Target: a mean nearest-neighbour distance of 2.4674 Å for Al3Pt2 (P-3m1), with a tolerance of 0.0040 Å. We vary the pressure and calculate each case with r2SCAN in the unnamed plane-wave code. The available runs are at 0, 5, 10 and 20 GPa only.

The first run, at 5 GPa, gives 2.4895 Å.
The current value is too high, and pressure usually brings the atoms closer together. So the next run uses 20 GPa. The result is 2.4333 Å.
Drawing a line through the last two points puts the target near 10.9 GPa. We take 10 GPa, the closest option, and get 2.4688 Å.
That lands within the tolerance around the target 2.4674 Å, and we stop.